Among 12 crystals that contain carbon, which one has a bulk modulus of 254 GPa, within 8 GPa? SevenNet-l3i5 calculations in SevenNet are run for one candidate at a time. Earlier calculations give the volume per atom of each candidate:

| candidate | structure | volume per atom (Å³) |
|---|---|---|
| Sc4AlGeC2 | P-6m2 | 17.24 |
| ReMoC2S2 | P2/m | 14.47 |
| Ge9Sn2C | Cm | 23.31 |
| Si5SnPbC5 | P3m1 | 13.74 |
| TaNb2CN2 | I4mm | 11.15 |
| TaSi2C3 | P3m1 | 11.70 |
| NbWSi3C5 | P3m1 | 11.64 |
| TaSi2C3 | Imm2 | 11.63 |
| Hf2Ti2CN3 | R-3m | 10.90 |
| Hf2CN | P4/mmm | 12.09 |
| K2Ge2CS | P3m1 | 21.49 |
| VMoC | P3m1 | 11.90 |

For crystals that contain carbon, earlier results indicate that the bulk modulus is mostly lower where the volume per atom is larger. The search uses this to decide which candidate to try.

Si5SnPbC5 is calculated first. It gives 122 GPa. Too low, so the search moves to a smaller volume per atom. Hf2Ti2CN3 has 10.90 Å³ and gives 255 GPa. This crystal meets the target. Done.